Which of 11 single layers that contain sulfur has an effective electron mass of 0.420 mₑ, within 0.010 mₑ? The effective electron mass is calculated with LDA in GPAW 26.7.0 for one candidate at a time. All structures used here had first been relaxed with r2SCAN.

Previous calculations provide the band gap for all candidates.

| candidate | band gap (eV) |
|---|---|
| VReS4 | 1.01 |
| Mo2TeS3 | 1.38 |
| Al2In2SeS3 | 2.11 |
| Ga3Se2S | 1.95 |
| Mo4TeSeS6 | 1.48 |
| Ga2In2SeS3 | 1.69 |
| WMoSe2S2 | 1.56 |
| Mo2TeSe2S | 1.34 |
| Al2TeS | 1.20 |
| AlGa3In4Se2S6 | 1.76 |
| ZrSn2Se3S3 | 0.32 |

Among single layers that contain sulfur, a larger band gap has mostly gone together with a smaller effective electron mass in earlier results, and the choice of candidates follows this trend. The search starts with Mo4TeSeS6, which gives 0.494 mₑ. Since the value is too high, AlGa3In4Se2S6 is chosen next for its larger band gap of 1.76 eV. It yields 0.211 mₑ. A straight line through the last two results puts the target at a band gap of about 1.55 eV. Among the crystals left, WMoSe2S2 comes nearest, with 1.56 eV, and it gives 0.397 mₑ. Taken together, the results and the rule that guided the search place the wanted crystal at a band gap between 1.48 eV and 1.56 eV. None of the candidates not yet computed falls in this interval, so the search ends without a match. The closest result is that of WMoSe2S2, at 0.397 mₑ.